Target: a volume per atom of 14.45 Å³ for TiNbSi4 (F222), within 0.02 Å³. The biaxial strain in the (100) plane is varied. Runs use PBEsol in VASP. Runs are available only at 0, +0.5, +1 and +1.5 %.

Starting at 0 % gives 14.09 Å³.

So far the value is too low. The search moves to +1 % because stretching a crystal usually gives it more volume. Result: 14.32 Å³.

The last two runs, joined by a straight line, point to about +1.57 %. The closest available setting is +1.5 %, which gives 14.44 Å³.

This is within the tolerance. The search ends.